Calculations with r2SCAN in the unnamed plane-wave code are used to locate the share of S replaced by Se at which the lattice parameter c of LiSbS2 (P2_1/m) equals 5.943 Å to within 0.010 Å. Runs are available only at 0, 25, 50, 75 and 100 %.

The first run, at 75 %, gives 5.907 Å. Since the result lies below the target and the direction of change is not yet known, a second run follows at 25 %: 5.712 Å. The step went the wrong way. At 100 %, on the other side, the result is 5.937 Å. The run at 100 % gives 5.937 Å, which meets the target. In total, three runs were needed.

All runs are collected in the following table, in the order of calculation.

```
share replaced (%),c (Å)
75,5.907
25,5.712
100,5.937
```